Which of 13 crystals of four elements has a band gap of 1.37 eV, within 0.10 eV? To find out, I calculated the band gap for one candidate at a time. I used HSE06@PBE in GPAW. The crystal structures had been relaxed with PBE before these calculations.

The mean atomic mass does not need to be calculated. The table lists it for every candidate.

<table>
<tr><th>candidate</th><th>mean atomic mass (u)</th></tr>
<tr><td>Ca2ZrHfS6 (R3)</td><td>54.22</td></tr>
<tr><td>BaZrAg2Te4 (Cmm2)</td><td>119.34</td></tr>
<tr><td>YAlGaN3 (Cm)</td><td>37.94</td></tr>
<tr><td>RbPH2O4 (P2_1/m)</td><td>22.81</td></tr>
<tr><td>NaLiTa2O4 (P-3m1)</td><td>56.98</td></tr>
<tr><td>Lu4PClO4 (C2/m)</td><td>83.03</td></tr>
<tr><td>Hf2GeSnO8 (Immm)</td><td>56.36</td></tr>
<tr><td>Ga2Tl2Te3Se (Pma2)</td><td>126.25</td></tr>
<tr><td>Zn2GeP2I2 (C2)</td><td>74.16</td></tr>
<tr><td>GaIn2BiSe6 (R3)</td><td>98.22</td></tr>
<tr><td>KNaHI (P4mm)</td><td>47.50</td></tr>
<tr><td>Cs2Sn4Br5Cl5 (Cm)</td><td>82.34</td></tr>
<tr><td>ZnHgSeS (P3m1)</td><td>94.25</td></tr>
</table>

Among crystals of four elements, a higher mean atomic mass mostly goes with a smaller band gap. This is known from earlier results. It helps us choose the next candidate.

The first crystal to be calculated is NaLiTa2O4. It gives 2.41 eV.

Since the value is too high, the search moves to a higher mean atomic mass. The next candidate is Zn2GeP2I2, with 74.16 u. It gives 1.45 eV.

The target of 1.37 eV is met within the tolerance. The search over crystals took two runs.